**Search among crystals of space group Pmm2 that contain phosphorus for a target band gap**

We searched 11 crystals of space group Pmm2 that contain phosphorus for one with a band gap of 1.763 eV (within 0.070 eV). Candidates were calculated one after another with r2SCAN in GPAW 26.7.0. The structures used here had been relaxed beforehand with PBE. The table below gives the known mean atomic mass of each candidate.

\begin{tabular}{lr}
\hline
candidate & mean atomic mass (u) \\
\hline
Al8AsP7 & 32 \\
Al3AsP2 & 36 \\
AlInSbP & 74 \\
Al4SbAsP2 & 46 \\
Al5GaAsP5 & 36 \\
BP2N & 22 \\
AlInAsP & 62 \\
TaNbAsP & 95 \\
Ta2NbCrP4 & 79 \\
Al5GaP6 & 33 \\
AlGaSbP & 62 \\
\hline
\end{tabular}

Earlier results had shown that, for crystals of space group Pmm2 that contain phosphorus, the mean atomic mass and band gap mostly move in opposite directions, a higher mean atomic mass going with a smaller band gap. This informed the choice.

For TaNbAsP, the first candidate, the result was 0.000 eV. This was too low, so a crystal with a lower mean atomic mass came next: Al4SbAsP2, whose mean atomic mass is 46 u. It gave 0.873 eV. The result fell short of the target, so we went to Al8AsP7, whose mean atomic mass of 32 u is lower. It gave 1.802 eV. That matched the target of 1.763 eV, and no further crystals were checked.